PBE calculations in Quantum ESPRESSO locate the pressure that gives NbN (rock salt) a mean nearest-neighbour distance of 2.1986 Å, within 0.0020 Å. The available runs cover 0, 4, 8 and 12 GPa and no settings in between.

At 0 GPa, the first run yields 2.2110 Å. The current result is too high, and pressure usually brings the atoms closer together. The search therefore tries 8 GPa next and obtains 2.1930 Å. From the last two runs, a linear estimate gives about 5.5 GPa. The closest setting is 4 GPa, and it gives 2.2017 Å. The available settings do not include one that hits the target. Settings 4 GPa and 8 GPa are adjacent and their results enclose 2.1986 Å, but both miss the tolerance. Setting 4 GPa gives the closer value, 2.2017 Å. A straight line through the two results crosses the target at about 5.4 GPa.